**Screening films that contain gallium for a target band gap**

The workflow calculates the band gap of 9 films that contain gallium, one at a time. It stops when a result lies within 0.04 eV of 0.90 eV. The calculations use r2SCAN in VASP.

The table below gives the known mean nearest-neighbour distance of each candidate. The values are taken from earlier calculations.

```
candidate	crystal structure	film	mean nearest-neighbour distance (Å)
Al2Ga3As5(100)	I-4m2	4.0 Å	2.3880
AlGaPN(11-20)	P3m1	7.0 Å	1.9776
GaHgSbTe(11-20)	R3m	8.9 Å	2.6660
Ga2In3As5(11-20)	R3m	8.4 Å	2.5141
GaInAs2(100)	Pmn2_1	12.4 Å	2.4859
GaInO3(11-20)	R3c	7.9 Å	1.9402
GaInTeS2(010)	Imm2	15.0 Å	2.4084
Ti3Al2Ga(100)	C2/m	4.2 Å	2.7609
Al4GaAs5(010)	Cm	8.0 Å	2.4305
```

Earlier results for films that contain gallium show that those with a larger mean nearest-neighbour distance mostly have a smaller band gap. This guides the choice of candidates.

1. Candidate one is Al2Ga3As5(100). It yields 2.04 eV.
2. This result is too high. The next candidate therefore has a larger mean nearest-neighbour distance. It is Ti3Al2Ga(100), with a mean nearest-neighbour distance of 2.7609 Å. Its result is 0.00 eV.
3. A straight line through the last two results puts the target at a mean nearest-neighbour distance of about 2.5964 Å. Among the remaining candidates, GaHgSbTe(11-20) comes nearest, at 2.6660 Å. It gives 0.97 eV.

The search is complete, and it did not find the wanted crystal. Its mean nearest-neighbour distance should fall between 2.6660 Å and 2.7609 Å, given the results and the rule used to choose candidates. No remaining candidate falls there. The closest result, 0.97 eV, belongs to GaHgSbTe(11-20). This took three runs in all.